Goal: a formation energy of -2.84 eV/atom, within 0.10 eV/atom, among 9 crystals of space group Pmm2. The formation energy comes from PBEsol calculations in VASP, one candidate at a time.

The following table gives the known mean atomic mass for every candidate.

```
candidate	mean atomic mass (u)
Ti3NbSi8	38
Cd2Sn2TeSe2S	97
InAg5	109
ZrNbPb2O6	69
In2B2As3P	63
Si5GeSn2	56
ZrHfSn2O8	53
CaTi2SnO6	35
Cu6GeSn	72
```

For crystals of space group Pmm2, those whose mean atomic mass is higher have mostly had a formation energy that is higher as well, according to earlier results. That guides which candidate comes next.

Starting with Cu6GeSn, the formation energy is -0.02 eV/atom. Too high, so I pick Ti3NbSi8, whose mean atomic mass is lower at 38 u. Its result is -0.63 eV/atom. Since the value is too high, a lower mean atomic mass is needed. CaTi2SnO6 has 35 u and gives -2.83 eV/atom. That matches the target of -2.84 eV/atom, and the search stops after three runs.